Finding the pressure at which NiAs (NiAs type) reaches a target bulk modulus

Target: a bulk modulus of 158 GPa ± 2 GPa for NiAs (NiAs type). Runs with PBEsol in VASP vary the pressure until the target is met. Runs are possible only at 0, 2, 4 and 8 GPa.

Starting at 4 GPa, the calculation returns 173 GPa. This exceeds the target, but one result cannot say which way to move. A second run at 8 GPa gives 191 GPa. The linear estimate from the last two runs is about 0.7 GPa. We run at 0 GPa, the closest available setting, and get 155 GPa. With the target between the values at 0 GPa and 4 GPa, the next setting is 2 GPa, between the two. It yields 164 GPa. The target, 158 GPa, falls between two neighbouring settings, 0 GPa and 2 GPa. Neither result lies within the tolerance, so no setting fits. 0 GPa comes nearest with 155 GPa. By linear interpolation, the target corresponds to about 0.7 GPa.